## Minimum direct gap of Al8Sb4As3P (C2) as a function of strain along [010] under uniaxial stress

For Al8Sb4As3P (C2), the strain along [010] under uniaxial stress is sought at which the minimum direct gap equals 1.36 eV within 0.01 eV. All runs use optB88-vdW in SIESTA 5.4.2. The geometries used here come from an earlier relaxation with r2SCAN. The data cover the settings -1.5, -0.75, 0, +0.75 and +1.5 % and no others.

A first calculation at +1.5 % returns 1.47 eV.

Too high a value at the very first setting, which lies at one end of the range, leaves settings on one side only. Of these, +0.75 % is tried next and gives 1.42 eV.

The last two runs, joined by a straight line, point to roughly -0.15 %. 0 % is the closest setting available and yields 1.36 eV.

With that, the result lies within the tolerance, and the search stops after three runs.